## Matching a required band gap within a set of crystals of space group P6_3/mmc

The aim is to find, among 12 crystals of space group P6_3/mmc, one with a band gap of 2.266 eV to within 0.100 eV. I compute the band gap for one candidate at a time using PBE in ABINIT. I start from the formation energy values of the candidates, known from earlier calculations and collected in the following table.

```
candidate  formation energy (eV/atom)
CaHI                            -1.09
LuGaO3                          -2.66
ReB2                            -0.43
YN                              -1.63
CaHBr                           -1.31
InCuO2                          -1.09
NaLiS2                          -0.89
LiCuH2                          -0.02
CaHCl                           -1.46
ScInO3                          -2.46
Na2Te                           -0.86
WAs2                             0.05
```

For crystals of space group P6_3/mmc, earlier results indicate that the band gap is mostly smaller where the formation energy is higher. This guides my choice. A first calculation for InCuO2 yields 0.183 eV. The result falls short of the target. I therefore choose ScInO3, whose formation energy is lower at -2.46 eV/atom, and obtain 2.222 eV. This crystal matches the target of 2.266 eV within the tolerance, so it is the one I was looking for. The search took two runs.